### A search over the share of S replaced by Sb for a desired distance to the site's neighbours in InS (sheet)

The question considered here is which share of S replaced by Sb brings the distance to the site's neighbours of InS (sheet) to 2.8099 Å, to within 0.0060 Å. It is answered by calculations in UPET with PET-OMat-S. Runs were possible at 0, 5.56, 12.5 and 25 % only, and the discussion below is confined to these settings.

As a starting point, the calculation at 5.56 % gives 2.7942 Å. The result is too low. Since one run alone does not indicate the direction in which to proceed, a further calculation follows at 25 %, which yields 2.8834 Å. The results at 5.56 % and 25 % lie on either side of the target. Accordingly, 12.5 % is calculated next, giving 2.8093 Å. This lies within the tolerance, and the search therefore ends after three runs. Between the runs, interpolation gives about 12.60 % as the setting at which the value would be exactly 2.8099 Å.